# YScAlInO6 (R3): setting the band gap by strain along [1-100] under uniaxial stress

Goal of this search: a band gap of 3.56 eV for YScAlInO6 (R3), with a tolerance of 0.01 eV. The setting varied is strain along [1-100] under uniaxial stress. Calculations use LDA in GPAW. Before these calculations, the crystal structures had been relaxed with another method, PBE. For this search, the available settings are -1.5, 0, +1.5 and +3 %. Values in between cannot be calculated.

We start at 0 %. The result is 3.52 eV.

That is too low. One run does not show which way to go. So a second run follows at +3 %. It gives 3.34 eV.

This step made things worse. A run on the other side, at -1.5 %, gives 3.56 eV.

This is within the tolerance. The search ends.